The question for this part of the work was which of 12 films with (100) faces reaches a minimum direct gap of 1.165 eV, within 0.080 eV. We answered it with PBE calculations in the unnamed code, one candidate after another.

Previous calculations provide the mean nearest-neighbour distance for all candidates, which are summarised in the table that follows.

```
candidate        crystal structure                    film  mean nearest-neighbour distance (Å)
GaAlAs2(100)                Pmn2_1                   8.1 Å                                 2.46
CdSO4(100)                  Pmn2_1                   6.6 Å                                 1.62
ZnCd2Se2S(100)               I-4m2                   8.4 Å                                 2.48
TiWO5(100)                  Pmn2_1                   9.5 Å                                 1.79
Si2GeC(100)                 Pmn2_1                  10.0 Å                                 2.01
ScPO4(100)                     I-4                   8.6 Å                                 1.60
Sc4Se2SO3(100)                  C2                   4.4 Å                                 2.17
Zn2CdO3(100)                Cmc2_1                   5.1 Å                                 1.95
ZrO2(100)                 P4_2/nmc                  16.3 Å                                 2.06
TaVO5(100)                  Pmn2_1                   5.6 Å                                 1.76
Al9As2PN6(100)                   –  10 Å, P at the surface                                 1.97
MgCd3HgTe5(100)               Imm2                   9.4 Å                                 2.80
```

Within films with (100) faces, earlier results show the mean nearest-neighbour distance and the minimum direct gap moving in opposite directions for the most part, with a larger mean nearest-neighbour distance mostly meaning a smaller minimum direct gap, and this informed the order of the search.

A first calculation, for CdSO4(100), yielded a minimum direct gap of 3.179 eV. With the value above the target, we moved to GaAlAs2(100), whose mean nearest-neighbour distance of 2.46 Å is larger, and found 1.183 eV. That matches the target of 1.165 eV, and the search was complete.